**Tuning the density of AgW3 (P2/m) by pressure**

At what pressure is the density of AgW3 (P2/m) equal to 17.18 g/cm³, within 0.03 g/cm³? We answer with MACE-MPA-0 runs in MACE 0.3.16. The available settings are limited to 0, 2.5, 5 and 7.5 GPa.

Run 1, at 0 GPa, gives 16.98 g/cm³. With the value too low and given that pressure raises the density, the search moves to 5 GPa. Result: 17.34 g/cm³. By a straight line through the last two runs, the target lies at about 2.8 GPa. Running 2.5 GPa, the closest available, yields 17.17 g/cm³. The result meets the target 17.18 g/cm³ within the tolerance, so no further run is needed.

The following table summarizes every run described above, in order.

| pressure (GPa) | density (g/cm³) |
|---|---|
| 0 | 16.98 |
| 5 | 17.34 |
| 2.5 | 17.17 |